Our question is this: which biaxial strain in the (010) plane brings the density of Ti3Cr2N5 (C2/m) to 5.83 g/cm³, to within 0.01 g/cm³? To find out, we run calculations with PBEsol in Quantum ESPRESSO. Only the settings -0.8, 0, +0.8 and +1.6 % can be used for the runs, so we have to pick from this list.

The calculation at 0 % comes first and gives 5.89 g/cm³. Our result is too high, so we need to move the setting. We know that stretching a crystal usually lowers its density. That points us to +1.6 %, which gives 5.74 g/cm³.

The linear estimate from the last two runs is about +0.64 %. The closest setting we can use is +0.8 %, which gives 5.82 g/cm³. This is close enough to 5.83 g/cm³: +0.8 % gives 5.82 g/cm³. In total, we made three runs.